My question here is which of 11 crystals of space group Pmm2 reaches a minimum direct gap of 3.22 eV, with a tolerance of 0.10 eV. I answered it by calculating candidates one after another with PBEsol in the unnamed code. I begin with the formation energy of the candidates, known from earlier calculations and given in the table below.

| candidate | formation energy (eV/atom) |
|---|---|
| Zr4SeO7 | -3.1188 |
| Zn3CdO4 | -1.3332 |
| HfSnPb2O6 | -2.0075 |
| Cs2Sn2Br3Cl3 | -1.4261 |
| ZrSnPb2O6 | -1.9874 |
| Sr2TiSnO6 | -2.7578 |
| ZrHfTi2S8 | -1.3273 |
| Cs2Pb2Br3Cl3 | -1.4779 |
| MgZn5Se6 | -0.7526 |
| Ba2LaTaO6 | -3.0352 |
| TaAlPb2O6 | -2.2675 |

Earlier results for crystals of space group Pmm2 show that those with a higher formation energy mostly have a smaller minimum direct gap. I use this to guide the choice of the next candidate. I began with HfSnPb2O6, for which the minimum direct gap comes out as 2.44 eV. Since the value falls short of the target, the next candidate should have a lower formation energy. I chose Sr2TiSnO6 (-2.7578 eV/atom) and obtained 2.88 eV. Too low. The next choice is therefore Ba2LaTaO6, with a lower formation energy of -3.0352 eV/atom. Its result is 3.23 eV. I stop here, since this crystal meets the target of 3.22 eV.